Which of the 13 films that contain chlorine has an ionisation energy of 5.0 eV, within 0.1 eV? We calculate the ionisation energy of one candidate after another with LDA in SIESTA 5.4.2. From earlier calculations, the band gap of each candidate is already known, and the values are listed below.

\begin{tabular}{lrrr}
\hline
candidate & crystal structure & film & band gap (eV) \\
\hline
Cs5Br2Cl3(110) & – & 14 Å, Br at the surface & 4.42 \\
Zr3Si3N6Cl2F4(010) & – & 7 Å, Cl at the surface & 2.72 \\
K2BrCl(10-10) & R-3m & 7.6 Å & 2.82 \\
NaCl(001) & rock salt & 5.6 Å & 5.40 \\
K2SCl2O5(010) & – & 11 Å, S at the surface & 3.32 \\
AgCl(001) & – & 8 Å, Ag at the surface & 1.13 \\
KClO3(010) & – & 11 Å, O at the surface & 4.72 \\
CsCl(110) & – & 14 Å, Cl at the surface & 4.90 \\
Ba2PCl(11-20) & R-3m & 4.6 Å & 1.87 \\
Ba2Ca3Cl10(001) & – & 10 Å, Ba at the surface & 4.63 \\
Sr2Ca3Cl10(001) & – & 10 Å, Sr at the surface & 4.98 \\
Ca3Mg2Cl10(001) & – & 10 Å, Mg at the surface & 4.80 \\
Cs5I2Cl3(110) & – & 14 Å, I at the surface & 3.45 \\
\hline
\end{tabular}

Among films that contain chlorine, a larger band gap has mostly gone together with a higher ionisation energy in earlier results. This trend, which we apply only within films that contain chlorine, guides our choice.

For the first candidate, NaCl(001), the calculation gives 6.8 eV. That is too high, so the next candidate should have a smaller band gap: Cs5I2Cl3(110), with 3.45 eV, which gives 5.0 eV. We have therefore found the crystal in question and can stop here.